## Finding a crystal with a set substitution energy among gallium-doped crystals

We are looking among 15 gallium-doped crystals for one with a substitution energy of -0.83 eV, to within 0.20 eV. Each candidate is calculated separately with MACE-MPA-0 in MACE. For each candidate, the distance to the site's neighbours is known from earlier calculations and is given in the following table.

```
candidate    crystal structure                                                                defect  mean distance to neighbours (Å)
AlP                   wurtzite                                            Ga-doped, cell of 36 atoms                           2.3826
ZnCuAgSiTe4                I-4                                            Ga-doped, cell of 32 atoms                           2.6651
Si4SnC5                   P3m1                                            Ga-doped, cell of 30 atoms                           2.0642
Hf3Si3N8                    C2                                            Ga-doped, cell of 28 atoms                           2.0450
ZnS                     P6_3mc  Ga-doped, +1.6% biaxial strain in the (0001) plane, cell of 32 atoms                           2.3333
InS                          –                                     Ga-doped, sheet, cell of 36 atoms                           2.4629
Hf3Sb                 P6_3/mmc                                            Ga-doped, cell of 24 atoms                           3.0734
Mg5Zn3O8                  C2/m                                            Ga-doped, cell of 32 atoms                           2.0592
TiSi2O6                   C222                                            Ga-doped, cell of 36 atoms                           1.8205
TiSb2                   I4/mcm                                            Ga-doped, cell of 24 atoms                           2.9218
Zn3AlInO6                  R3m                                            Ga-doped, cell of 44 atoms                           1.9072
MnS                       R-3m                                            Ga-doped, cell of 28 atoms                           2.6115
ZnCu2SiS4               Pmn2_1                                            Ga-doped, cell of 32 atoms                           2.3007
Sc3TiN4                  Pm-3m                                            Ga-doped, cell of 32 atoms                           2.2814
Zr2HfSiO8                  I-4                                            Ga-doped, cell of 48 atoms                           1.8695
```

Earlier results tell us that for gallium-doped crystals, the substitution energy is mostly lower when the distance to the site's neighbours is larger. That guides the choice here. We begin with Ga-doped Mg5Zn3O8 and obtain 0.72 eV. That is too high, so next we take a crystal with a larger distance to the site's neighbours: Ga-doped AlP, whose distance to the site's neighbours is 2.3826 Å. It gives 0.43 eV. The result is above the target. We move to a larger distance to the site's neighbours and pick Ga-doped ZnCuAgSiTe4 (2.6651 Å), which gives -0.76 eV. The result lies within the tolerance, so this crystal is the one we wanted.